The task: among 14 crystals of space group Cm, find a crystal with a band gap of 0.548 eV, within 0.100 eV. VASP with PBE calculates one candidate after another. The following table shows the mean atomic mass, known in advance for every candidate.

| candidate | mean atomic mass (u) |
|---|---|
| Al5Ga3Sb8 | 82.4 |
| Hf2TiPb3O9 | 78.0 |
| CaSiGe2S5 | 41.5 |
| Ga7SbAs7P | 72.8 |
| CaZn3O4 | 37.5 |
| NaLiTaNbO6 | 40.0 |
| SiGe11 | 68.9 |
| Li2P2Te3S3 | 55.5 |
| La3YO6 | 60.2 |
| Ta3NbAsP3 | 100.4 |
| YGaIn2N4 | 55.5 |
| AlGa6As5N2 | 60.6 |
| Zn3HgS4 | 65.6 |
| Ta3Nb3As2P4 | 91.3 |

Earlier results for crystals of space group Cm guide the search. In these crystals, the band gap is mostly smaller when the mean atomic mass is higher.

The search starts with YGaIn2N4, whose band gap comes out as 0.395 eV. This is too low, so the next candidate has a lower mean atomic mass: CaSiGe2S5, with 41.5 u. It gives 0.546 eV. So the search ends here, with the crystal it looks for.